The question here was which of the 14 crystals of space group P6_3mc reaches a maximum zone-centre phonon frequency without LO shift of 871.7 cm⁻¹ to within 30.0 cm⁻¹. I used r2SCAN in the unnamed code and calculated the candidates one after the other.

The table below lists the mean nearest-neighbour distance of each candidate, taken from earlier calculations.

```
candidate  mean nearest-neighbour distance (Å)
CdS                                     2.5450
NaHgP                                   2.6406
LaAuPb                                  3.0004
TiGeO4                                  1.7426
LiZnGe                                  2.5815
YInCO                                   2.2239
Ge3Sn                                   2.5182
Zn2CdTe3                                2.6800
Zn2CdO3                                 1.9927
WSiC2                                   1.9311
Zn2HgTe3                                2.6817
HfC                                     2.1539
MgZn2Te3                                2.6731
Al2GaN3                                 1.9010
```

My choice was guided by a trend in earlier results for crystals of space group P6_3mc: those with a larger mean nearest-neighbour distance mostly have a lower maximum zone-centre phonon frequency without LO shift.

I started with Zn2CdTe3, which gave 196.1 cm⁻¹. This was too low, so I chose a crystal with a smaller mean nearest-neighbour distance next: TiGeO4, whose mean nearest-neighbour distance is 1.7426 Å. It gave 1052.6 cm⁻¹. Using the last two results for a linear estimate, I expected the target at a mean nearest-neighbour distance of about 1.9406 Å. Among the remaining crystals, WSiC2 with 1.9311 Å was the nearest, and its result was 785.7 cm⁻¹. From a linear estimate based on the last two results, the target should lie near a mean nearest-neighbour distance of 1.8704 Å. The closest remaining candidate was Al2GaN3, at 1.9010 Å, which gave 865.9 cm⁻¹. This crystal is the one I was looking for, so the search ended there.